### Finding the pressure that gives Ti2SnPbO6 (P4/mmm) a target lattice parameter a

Runs with PBE in VASP 6.6.1 are used to find the pressure at which the lattice parameter a of Ti2SnPbO6 (P4/mmm) equals 3.925 Å within 0.002 Å. Calculations are available only at the following settings: 0, 1.5, 3, 4.5 and 6 GPa.

The first run, at 0 GPa, gives 3.958 Å. The value so far is too high. Since pressure usually shortens the lattice parameters, the next run moves to 3 GPa, which gives 3.936 Å. The last two runs, joined by a straight line, point to about 4.5 GPa. The run at 4.5 GPa, the nearest setting, gives 3.926 Å. With this value inside the tolerance, no further runs are needed.